There are 12 candidates, all of them crystals that contain oxygen. We want one with an effective electron mass of 0.234 mₑ, accurate to 0.020 mₑ. The calculations use HSE06, run in the unnamed code. Earlier calculations provide one number per candidate, the minimum direct gap. The table shows them.

```
candidate                  minimum direct gap (eV)
SrSnO3 (Pnma)                                  3.6
La2ScAlO6 (C2/m)                               5.6
Cu2O (Pn-3m)                                   2.0
KTaO3 (cubic perovskite)                       4.2
La2ScGaO6 (C2/m)                               5.8
SrPbO3 (I4/mcm)                                0.9
LuScB2O6 (R-3)                                 6.6
Na2TaNbO6 (R3)                                 4.3
BaSiO3 (cubic perovskite)                      3.3
Y2ScAlO6 (C2/m)                                5.9
K2TaNbO6 (R3m)                                 3.7
ScAlIn2O6 (C2/m)                               3.2
```

For crystals that contain oxygen, earlier results link the minimum direct gap to the effective electron mass. A larger minimum direct gap mostly comes with a larger effective electron mass. The search follows this trend.

We start with Cu2O. The calculation gives 0.839 mₑ. The last result lies above the target. We pick SrPbO3, since its minimum direct gap of 0.9 eV is smaller. Its result is 0.235 mₑ. This lies within the tolerance. The search therefore stops at this crystal.